## Choosing the strain along [010] under uniaxial stress that gives GaIn2Te2Se (Immm) a wanted uniaxial stress

The task is to find the strain along [010] under uniaxial stress that gives GaIn2Te2Se (Immm) a uniaxial stress of 0.91 GPa. The result may differ from the target by 0.20 GPa. Each run uses PET-MAD-S 1.6 in UPET 0.3.1. Calculations are available only at -3, -1.5, +1.5 and +3 %.

At -1.5 %, the first run gives -1.26 GPa. At this point the value is too low. The relevant fact is that more stretching needs more tensile stress. This points to +3 % as the next setting. The run gives 1.85 GPa.

By a linear estimate, the target lies at about +1.6 %. We take the nearest available setting, +1.5 %. The result is 0.99 GPa. This meets the target. At +1.5 %, the value is 0.99 GPa.